Locating the share of Bi replaced by As at which Mg3Bi2 (C2/m) reached the desired lattice parameter c

In this section, the share of Bi replaced by As was sought at which the lattice parameter c of Mg3Bi2 (C2/m) reached 6.955 Å to within 0.040 Å. The runs were made with PBEsol in GPAW. Only the settings 0, 25, 50, 75 and 100 % were open to calculation.

Starting at 50 %, the calculation gave 7.044 Å.

As the result lay above the target and the direction was not yet known, a second run was made at 100 %. This gave 6.682 Å.

The runs at 50 % and 100 % enclosed the target. The next setting, 75 %, was taken from between them and gave 6.868 Å.

No setting met the tolerance. The target of 6.955 Å fell between the results for the adjacent settings 50 % and 75 %, of which 75 % came closer with 6.868 Å. Linear interpolation placed the target at about 63 %.